## Matching the lattice parameter c of FeC5O5 (C2/c) to a target value through the pressure

The pressure at which the lattice parameter c of FeC5O5 (C2/c) reaches 8.54 Å, within 0.03 Å, is sought by calculations with r2SCAN+D3(BJ) in the unnamed code. No settings other than 0, 2, 4 and 6 GPa were considered in the runs.

At 0 GPa, the first run yields 9.10 Å. The result is too high, and pressure usually shortens the lattice parameters. The next setting is therefore 4 GPa, for which 8.52 Å is obtained. The target of 8.54 Å is met within the tolerance, and the search is stopped. An interpolation between the runs gives about 3.86 GPa as the setting for exactly 8.54 Å.